### Finding a crystal with the right volume per atom among crystals that contain zirconium

Our question: among 10 crystals that contain zirconium, which one has a volume per atom of 14.08 Å³, to within 0.40 Å³? Each candidate is calculated separately with MACE-MPA-0+D3(BJ) in MACE 0.3.16.

For every candidate, the mean atomic mass is already known. The table lists it.

```
candidate    structure  mean atomic mass (u)
ZrHf4S10          C2/m                    75
Sr2ZrSnO6         P4mm                    48
Zr2Hf3Se7S3       P3m1                    91
ZrSiO4           P-4m2                    31
ZrHfSi2O8        I-4m2                    38
Sr2ZrHfO6         C2/m                    54
Zr3Si3N8           P-6                    34
Ba2ZrSnO6        Fm-3m                    58
Zr2BrN2Cl         Pmm2                    54
BaNaZrBiO6      P4/nmm                    56
```

Earlier results tell us something helpful about crystals that contain zirconium: those with a higher mean atomic mass mostly have a larger volume per atom. We let this guide the search.

We start with Zr2BrN2Cl. The calculation gives 20.63 Å³.

To bring the value down toward the target, we try ZrSiO4, with a lower mean atomic mass of 31 u. The result is 10.35 Å³.

A linear estimate from the last two results suggests a mean atomic mass of about 39 u. Among the crystals still left, ZrHfSi2O8 is nearest, at 38 u. Its result is 11.01 Å³.

Too low. The next candidate should have a higher mean atomic mass, so we take Sr2ZrSnO6, at 48 u, and get 14.07 Å³.

This is within the tolerance of the target, so this crystal is the one we were looking for.